Here the goal is a transverse speed of sound of 2.65 km/s, to within 0.10 km/s, among 14 crystals of four elements. I did the calculations one by one with PET-OMat-S in UPET. From earlier calculations I already had the volume per atom of each candidate:

| candidate | structure | volume per atom (Å³) |
|---|---|---|
| TaWMoAs3 | R3 | 16.820 |
| Ti2NbCN2 | I4mm | 10.361 |
| MgZrTlAg | F-43m | 21.176 |
| AlBSbP | Pmm2 | 19.392 |
| Al3NiPtIr | P4mm | 13.509 |
| Li2Ga2TeSe3 | Fmm2 | 25.260 |
| ZrTiTa2Si4 | Pmmm | 16.155 |
| MnInNiCu | P4/mmm | 14.275 |
| NaLi3Ge8N12 | Cm | 11.737 |
| CdPbSeS | P4/mmm | 25.608 |
| ZrCu2PbTe4 | Pm | 27.993 |
| LiLaGeP2 | Pmmm | 19.425 |
| Sr6AlGaN6 | P-6 | 19.583 |
| RbKCo2F6 | Fm-3m | 14.323 |

I chose the next candidate using a trend from earlier results: for crystals of four elements, a larger volume per atom mostly means a lower transverse speed of sound.

For NaLi3Ge8N12, my first candidate, the transverse speed of sound is 4.22 km/s. With the value too high, the next candidate is MgZrTlAg, with a larger volume per atom (21.176 Å³). It yields 1.57 km/s. The straight line through the last two points hits the target around a volume per atom of 17.329 Å³. TaWMoAs3 is closest among the rest, with 16.820 Å³, and gives 3.09 km/s. A linear estimate from the last two results gives a volume per atom of roughly 18.081 Å³, so I went with AlBSbP (19.392 Å³), the closest left, and got 2.35 km/s. Going through my results again, the search rule says the crystal I want should have a volume per atom somewhere from 16.820 Å³ to 19.392 Å³. I checked the candidates I haven't run yet, and none of them lands there. The closest value I have is 2.35 km/s, for AlBSbP, so I'll leave the search at that.